Finding the strain along [11-20] under uniaxial stress that gives Ta5P6 (P6_3/mcm) a chosen volume per atom

At which strain along [11-20] under uniaxial stress does the volume per atom of Ta5P6 (P6_3/mcm) reach 16.929 Å³, within 0.010 Å³? Calculations with PBE in GPAW answer this. Runs are possible at 0, +1, +2 and +3 %, and not at any setting in between.

A first run is made at +1 %. It gives 17.005 Å³.

Here the value is too high, and stretching a crystal usually gives it more volume. This points to 0 % as the next setting, which yields 16.929 Å³. Since this falls within the tolerance, the search is complete after two runs.